Here we search 9 crystals of space group R-3m for a minimum direct gap of 6.880 eV, to within 0.100 eV. Each candidate is calculated in turn with LDA, using SIESTA 5.4.2. Each candidate's volume per atom is available from earlier work, summarised here:

| candidate | volume per atom (Å³) |
|---|---|
| Mg2ZnCdO4 | 10.01 |
| SiC | 10.82 |
| ZrTiO4 | 9.76 |
| InAlN2 | 10.30 |
| LiSbTe2 | 27.10 |
| CaHfN2 | 12.43 |
| CdPbS2 | 22.05 |
| Zn3CdCl8 | 20.77 |
| LiAlO2 | 7.76 |

Among crystals of space group R-3m, a larger volume per atom has mostly gone with a smaller minimum direct gap in earlier results. That is used here to pick candidates.

For the first candidate, CaHfN2, the calculated minimum direct gap is 1.038 eV. Too low, so the next pick has a smaller volume per atom. That is LiAlO2, at 7.76 Å³, and it comes out at 6.943 eV. That matches 6.880 eV closely enough, so this crystal is the one.